At which pressure does the mean nearest-neighbour distance of BiSbN2Cl2 (Cmmm) reach 2.3121 Å, within 0.0030 Å? This is answered by calculations with PBE in VASP. Only the settings 0, 1.5, 3 and 4.5 GPa can be computed.

The first run, at 0 GPa, gives 2.3540 Å. So far the value is too high. It is known that pressure usually brings the atoms closer together. The search therefore moves to 1.5 GPa, with the result 2.3297 Å. From a linear estimate based on the last two runs, the target should be reached at roughly 2.6 GPa. The nearest available setting is 3 GPa, so the next run is made there. It gives 2.3112 Å. This meets the target of 2.3121 Å within the tolerance. The search is complete.